Calculations with PET-MAD-S 1.6 in UPET are used to find the biaxial strain in the (010) plane at which AlCu (P2_1/m) has a density of 5.436 g/cm³, within 0.010 g/cm³. The available settings are limited to -2, -1, 0, +1 and +2 %.

A first run is made at 0 % and gives 5.574 g/cm³. The value obtained so far is too high. Since stretching a crystal usually lowers its density, +1 % was run next, and 5.509 g/cm³ was obtained. A linear estimate from the last two runs places the target at about +2.1 %. The run is made at +2 %, the nearest available setting, and gives 5.443 g/cm³. The tolerance is met, and the search is concluded after three runs.